Among 13 crystals of three elements, one with a band gap of 2.19 eV within 0.20 eV is sought. Candidates are calculated one after another using HSE06 in VASP. All structures had been relaxed with PBE+D3(BJ) prior to the calculations reported here. Already known for all candidates is the mean atomic mass, shown in the table below.

| candidate | mean atomic mass (u) |
|---|---|
| Hf4Se3S5 (P3m1) | 93 |
| Zn3CdSe4 (I-42m) | 78 |
| Sn4Se3S5 (Cm) | 73 |
| MgHgTe10 (C2/m) | 125 |
| Mo2TeSe3 (P-3m1) | 93 |
| ScInO3 (P3m1) | 42 |
| BiTeCl (P6_3mc) | 124 |
| GaCuCl4 (P2/m) | 46 |
| HfSiS (P4/nmm) | 80 |
| W2TeSe3 (P2_1/m) | 122 |
| ZrMo2O8 (P-3m1) | 37 |
| MgB2Cl8 (P-3m1) | 30 |
| Ga3InTe4 (P3m1) | 104 |

For crystals of three elements, previous results show a smaller band gap in most cases where the mean atomic mass is higher. This relation directs the search. The initial calculation, for HfSiS, yields 0.00 eV. A result below the target calls for a crystal with a lower mean atomic mass. The next candidate, MgB2Cl8 (30 u), gives 4.90 eV. As the result exceeds the target, the next candidate has a higher mean atomic mass. This is Zn3CdSe4, at 78 u, which gives 2.14 eV. With its result inside the tolerance, this crystal is the one sought, and no further candidates are examined.